Here the goal is an electron affinity of 3.978 eV, to within 0.030 eV, among 10 sheets that contain tellurium. I did the calculations one by one with WC in SIESTA 5.4.2. Earlier calculations give the mean nearest-neighbour distance of each candidate, listed in the table below.

```
candidate  mean nearest-neighbour distance (Å)
BiSbTeSe2                                 2.92
InTe                                      2.82
Ga2TeS                                    2.45
BiSb5Te9                                  3.04
PbBi2Te4                                  3.13
Ga4TeSeS2                                 2.42
MnBi2Te4                                  2.98
GeBiSbTe4                                 2.99
GeTe                                      2.74
CdBi2Te4                                  3.04
```

Earlier results for sheets that contain tellurium suggest that the electron affinity is mostly larger when the mean nearest-neighbour distance is larger. That guided my choice. I started with InTe, which gives 3.735 eV. The value is too low, so MnBi2Te4 is tried next for its larger mean nearest-neighbour distance of 2.98 Å. It gives 3.959 eV. That matches 3.978 eV, so this is the crystal I was after, found in two runs.